Selecting a crystal by density among crystals of space group P4_2/mmc

Of 10 crystals of space group P4_2/mmc, one with a density of 5.725 g/cm³, within 0.300 g/cm³, is sought. Each candidate is calculated in turn with PET-MAD-S 1.6 in UPET 0.3.1. Already available for all candidates is the mean atomic mass:

```
candidate	mean atomic mass (u)
ZrH	46.1
SrLiN	36.2
PbS	119.6
TaPtMo2	142.0
SrHgN	100.7
BaSrHfSnO6	61.8
SrAgN	69.8
LiZnN	28.8
NbPtMo2	120.0
LaTiAlPbO6	51.7
```

The choice is guided by earlier results for crystals of space group P4_2/mmc, in which those with a higher mean atomic mass mostly also have a higher density.

For PbS, the first candidate, the density is 6.094 g/cm³. Since the last result is too high, the next candidate has a lower mean atomic mass: SrHgN, at 100.7 u, giving 7.787 g/cm³. Result for SrHgN: further from the target, against expectation from mean atomic mass. The search continues nonetheless. Since the last result is too high, the next candidate has a lower mean atomic mass: SrAgN, at 69.8 u, giving 5.875 g/cm³. This crystal is the one sought, and the search ends.